Locating the biaxial strain in its plane at which BN (single layer) reaches a set minimum direct gap

For BN (single layer), we look for the biaxial strain in its plane at which the minimum direct gap equals 4.706 eV to within 0.010 eV. Each run uses PBEsol in Quantum ESPRESSO. Calculations can be done at -1.5, -0.75, 0, +0.75 and +1.5 % only, which sets the resolution of the answer.

Starting from 0 %, the calculation returns 4.649 eV. Too low, but a single run does not tell us the direction. At +1.5 % the result is 4.537 eV. The straight line through the last two results meets the target at roughly -0.76 %. Running at the nearest setting, -0.75 %, gives 4.705 eV. The result is close enough to 4.706 eV, and no further runs are needed.